At which biaxial strain in the (0001) plane does the volume per atom of LaIr3 (R-3m) reach 18.29 Å³, within 0.04 Å³? Calculations with PET-MAD-S 1.6 in UPET answer this. The settings open to calculation are -1.6, -0.8, 0, +0.8 and +1.6 %, and no others.

Starting at -0.8 % gives 18.49 Å³. So far the result is too high, and because stretching a crystal usually gives it more volume, the search moves to -1.6 %: 18.31 Å³. This is within the tolerance. The search is complete after two runs.